Which biaxial strain in the (100) plane gives SnSiO4 (Pmn2_1) a mean nearest-neighbour distance of 1.8304 Å? A deviation of up to 0.0020 Å is accepted. The mean nearest-neighbour distance is calculated with rigid-ion Morse in LAMMPS. Runs are possible only at -0.75, 0, +0.75 and +1.5 %.

We start at 0 % and get 1.8335 Å.

So far the result is too high. We know that stretching a crystal usually moves its atoms apart. That points to -0.75 %, which gives 1.8257 Å. Between -0.75 % and 0 % there is no further setting to try. Their results enclose 1.8304 Å but lie outside the tolerance. 0 % comes closest, with 1.8335 Å. Interpolating gives roughly -0.30 %.